Finding the biaxial strain in the (001) plane that gives AlGa3O6 (Cm) the wanted mean nearest-neighbour distance

I want to find the biaxial strain in the (001) plane at which AlGa3O6 (Cm) has a mean nearest-neighbour distance of 1.8343 Å, to within 0.0007 Å. The runs use PBEsol in VASP 6.6.1. The calculations can be set up at -1.6, -0.8, 0, +0.8 and +1.6 %, and at no other settings.

The run at 0 % comes out at 1.8363 Å. So far the result is too high. It is known that stretching a crystal usually moves its atoms apart. That points to -1.6 % as the next setting, and it gives 1.8291 Å. A straight line through the last two runs reaches the target at about -0.44 %. The nearest available setting is -0.8 %, which gives 1.8327 Å. No setting reaches the target of 1.8343 Å within the tolerance. The neighbouring settings -0.8 % and 0 % give results on either side of it, but neither is close enough. The closest is -0.8 %, with 1.8327 Å. A straight line between the two results reaches the target at about -0.44 %.